Target: an in-plane stress of 2.092 GPa for Si2GeO6 (C222), within 0.400 GPa, reached by adjusting the biaxial strain in the (001) plane. Each run is a rigid-ion Morse calculation in LAMMPS. Only the settings -3, -1.5, +1.5 and +3 % can be used for runs.

First, +3 % is tried, giving 3.765 GPa. So far the result is too high. It is known that more stretching needs more tensile stress. The next setting was therefore +1.5 %, which gave 1.923 GPa. This result lies within the tolerance, so no further runs are needed. Total: two runs. Interpolation between runs puts exactly 2.092 GPa at about +1.64 %.